We look for a minimum direct gap of 2.29 eV, within 0.08 eV, among 15 films that contain antimony. The minimum direct gap is calculated with PBE in Quantum ESPRESSO, one candidate at a time. We already know the mean nearest-neighbour distance of each candidate from earlier calculations:

```
candidate           crystal structure                     film  mean nearest-neighbour distance (Å)
La2AgIrSb2(11-20)                 R3m                    9.5 Å                               2.7609
In6BiSb2AsP2(100)                   –   9 Å, Bi at the surface                               2.6689
AlSb(110)                 zinc blende                   11.0 Å                               2.6783
In3Sb2P(11-20)                   P3m1                    4.5 Å                               2.6777
Al2InSbP2(010)                      –  12 Å, Sb at the surface                               2.4290
GaInSb2(11-20)                    R3m                    4.5 Å                               2.6984
SrSb2O6(11-20)                  P-31m                    5.4 Å                               1.9885
In5Sb2As3(100)                   Imm2                    6.8 Å                               2.7107
In2BiSb(110)                        –   9 Å, Bi at the surface                               2.8743
PbSb2O6(11-20)                  P-31m                    8.1 Å                               2.0218
In2SbAs(11-20)                   P3m1                    6.8 Å                               2.7141
BiSb(010)                      P2_1/m                   11.2 Å                               2.9142
PbSbBrO2(100)                    I4mm                    5.9 Å                               2.3678
Si15Sb2N18(0001)                    –   7 Å, Sb at the surface                               1.8046
AlGa3Sb2As2(11-20)               P3m1                   10.5 Å                               2.5200
```

To choose, we use what earlier results show for films that contain antimony. Those with a larger mean nearest-neighbour distance mostly have a smaller minimum direct gap.

The first candidate is GaInSb2(11-20). Its minimum direct gap comes out as 1.30 eV. The result is too low. We move to a smaller mean nearest-neighbour distance and take PbSb2O6(11-20) (2.0218 Å). It gives 2.27 eV. This is the crystal we were looking for.